For Mg2SiGeN4 (Pc), the pressure is sought that brings the lattice parameter a to 5.0303 Å, within 0.0050 Å, using r2SCAN calculations in the unnamed plane-wave code. Only the settings 0, 2.5, 5 and 10 GPa can be computed.

The search starts at 0 GPa, which gives 5.0792 Å. It is known that pressure usually shortens the lattice parameters. The value so far is too high, so the search continues with 5 GPa, which yields 5.0282 Å. The value falls within the tolerance, and no further runs are needed.